The question addressed is which shear strain between [001] and [110] brings the mean nearest-neighbour distance of ZnTe (zinc blende) to 2.631 Å, within 0.001 Å. Answers are obtained from PET-OMat-S+D3(BJ) calculations carried out in UPET. Within this study, a crystal can be evaluated at 0, +1.5, +3 and +4.5 % only.

A first calculation is made at 0 % and returns 2.636 Å.

The initial calculation was made at an extreme setting and produced a value above the target. This leaves only settings on one side, and the search proceeds to +1.5 %, for which the result is 2.631 Å. With this result inside the tolerance, the search is complete after two runs.